### Setting the density of Na5AuSO2 (P4/mmm) through the biaxial strain in the (001) plane

Goal: the biaxial strain in the (001) plane at which Na5AuSO2 (P4/mmm) has a density of 3.59 g/cm³, within 0.01 g/cm³. Calculations with PBE in VASP. Choice of setting is restricted to -2.4, -1.6, -0.8 and 0 %.

Start at 0 %, giving 3.46 g/cm³. The value is too low. Since stretching a crystal usually lowers its density, the next setting is −1.6 %, which gives 3.55 g/cm³. A straight line through the last two results points to about −2.31 %. −2.4 % is the nearest setting and gives 3.59 g/cm³. This lies within tolerance. No further runs are needed.

All runs above are tabulated here in order of execution.

| strain (%) | density (g/cm³) |
|---|---|
| 0 | 3.46 |
| −1.6 | 3.55 |
| −2.4 | 3.59 |